Searching among films with (001) faces for a set value of ionisation energy

We look for a crystal among 13 films with (001) faces whose ionisation energy is 8.76 eV, to within 0.20 eV. Each candidate is calculated in turn, using r2SCAN+D3(BJ)-ATM in the unnamed code. Earlier calculations give the band gap for every candidate. The following table lists them.

\begin{tabular}{lrrr}
\hline
candidate & crystal structure & film & band gap (eV) \\
\hline
LaBiO4(001) & C2/c & 8.3 Å & 1.2 \\
Zr5Si5S4O16(001) & – & 13 Å, S at the surface & 1.7 \\
SiO2(001) & P4\_2/mnm & 4.0 Å & 2.9 \\
TaAlO4(001) & C2/m & 12.3 Å & 4.4 \\
Li2TiF6(001) & P4\_2/mnm & 4.5 Å & 5.3 \\
ScN(001) & rock salt & 6.8 Å & 0.5 \\
Cs2O(001) & Pnnm & 10.5 Å & 0.7 \\
ScVO4(001) & I4\_1/a & 13.2 Å & 2.8 \\
SiGeN2O(001) & P2\_1 & 14.4 Å & 3.3 \\
YSc2N3(001) & Cmcm & 9.3 Å & 0.6 \\
ThGeO4(001) & I4\_1/a & 8.6 Å & 4.5 \\
Mg4Zn3O7(001) & C2/m & 13.4 Å & 2.2 \\
NbGaO4(001) & P2/c & 12.4 Å & 3.1 \\
\hline
\end{tabular}

For films with (001) faces, earlier results link the band gap and the ionisation energy. Where the band gap is larger, the ionisation energy is mostly higher. This guides the selection. Candidate one is Cs2O(001). Its calculated ionisation energy is 1.62 eV. The value is below the target. The next candidate needs a larger band gap. Li2TiF6(001) has 5.3 eV and gives 8.89 eV. This matches the target of 8.76 eV within the tolerance. It is the crystal that was sought.